So, for PbZrO3 (Amm2): which biaxial strain in the (001) plane brings its strain normal to the plane to -0.646 %, to within 0.100 %? We'll work it out with LAK, using VASP 6.6.1. Keep in mind that the choices are -1.6, -0.8, +0.8 and +1.6 %. We can't do a run at any other setting.

Starting at -0.8 %, we get 0.749 %. So far the result is too high. The physics helps here: a crystal that is stretched in a plane usually gets thinner across it. Following that, we pick +0.8 %, which comes out at -0.713 %. This result meets the target within the tolerance, and with two runs made, we're finished. To hit -0.646 % exactly, interpolation between the runs suggests about +0.727 %.